Finding the share of Ga replaced by Al that gives GaAs (zinc blende) a chosen band gap

The aim is to find the share of Ga replaced by Al at which GaAs (zinc blende) has a band gap of 0.787 eV, within 0.070 eV. The runs were made with PBE in SIESTA. Only the settings 0, 25, 50, 75 and 100 % are available for runs.

At 0 %, the first run yields 0.158 eV. A result below the target from the first run, made at an extreme setting, leaves only one side of the range to explore. The search therefore moves to 25 %, where the value is 0.568 eV. A linear estimate from the last two results places the target near 38 %, so the next run is at 50 %, the closest setting. It gives 0.917 eV. Since the results for 25 % and 50 % bracket 0.787 eV but neither is within the tolerance, no available setting meets the target. The closest result, 0.917 eV, comes from 50 %. A linear estimate between the two puts the target at approximately 41 %.

The table below lists every run described above, in the order in which it was made.

| share replaced (%) | band gap (eV) |
|---|---|
| 0 | 0.158 |
| 25 | 0.568 |
| 50 | 0.917 |